Which of 15 crystals that contain niobium has a band gap of 2.56 eV, within 0.08 eV? The band gap is calculated with HSE06 in VASP, one candidate at a time. Before these calculations, the structures had been relaxed with PBE+D3(BJ).

The known mean atomic masses of the candidates are listed below.

\begin{tabular}{lr}
\hline
candidate & mean atomic mass (u) \\
\hline
NbSe2Br2 (C2/m) & 82 \\
NaNbSb2O6 (P4mm) & 46 \\
NbSeSBr2 (Cm) & 73 \\
ScNbCl8 (P2) & 42 \\
KNbSb2O6 (P4mm) & 47 \\
Nb4Te3Se2S3 (Pm) & 84 \\
Nb3WSe4S4 (P1) & 76 \\
Nb2Mo2Te3Se2S3 (Pm) & 85 \\
NbAlBr2N2 (Pm) & 51 \\
NbCl4 (C2/m) & 47 \\
Nb2Mo2TeSe7 (Pm) & 88 \\
TaNbCl8 (C2) & 56 \\
NbSe2Br2 (P-1) & 82 \\
NbSeS (P-3m1) & 68 \\
Nb3Br8 (R-3m) & 83 \\
\hline
\end{tabular}

In crystals that contain niobium, as earlier results show, the band gap mostly falls as the mean atomic mass rises: a higher mean atomic mass goes with a smaller band gap. This guides the search. For a start, Nb4Te3Se2S3 is taken. Its band gap is 0.00 eV. The result is below the target. A crystal with a lower mean atomic mass is next, ScNbCl8 at 42 u, and it gives 2.57 eV. This crystal meets the target, which ends the search after two runs.